Biaxial strain in the (001) plane as a handle on the density of La2Au3Sb (Pmm2)

The goal is a density of 10.67 g/cm³, within 0.01 g/cm³, for La2Au3Sb (Pmm2). The setting to adjust is the biaxial strain in the (001) plane, and each run uses PET-MAD-S 1.6 in UPET 0.3.1. You may choose from -0.5, 0, +0.5 and +1 %, and no other settings are possible.

We start at 0 % and obtain 10.72 g/cm³. So far the result is too high, and it is known that stretching a crystal usually lowers its density. The search therefore continues with +1 % and obtains 10.62 g/cm³. The last two runs, joined by a straight line, point to about +0.50 %. At +0.5 %, the nearest setting available, the result is 10.67 g/cm³. Since this is within the tolerance, no further runs are needed. In total the search took three runs.